## Finding the biaxial strain in the (100) plane that gives Ca3ZnF8 (Cmmm) a chosen band gap

At which biaxial strain in the (100) plane does the band gap of Ca3ZnF8 (Cmmm) reach 5.65 eV within 0.01 eV? Determined by calculations with PBE in CP2K 2026.2. The available settings are limited to -3.6, -2.4, -1.2 and 0 %.

The first run, at 0 %, gives 5.54 eV.

The first run used the extreme setting, and its value was too low, so only settings on one side remain. Next is −2.4 %, giving 5.65 eV.

That matches 5.65 eV within tolerance, and the search stops here, after two runs.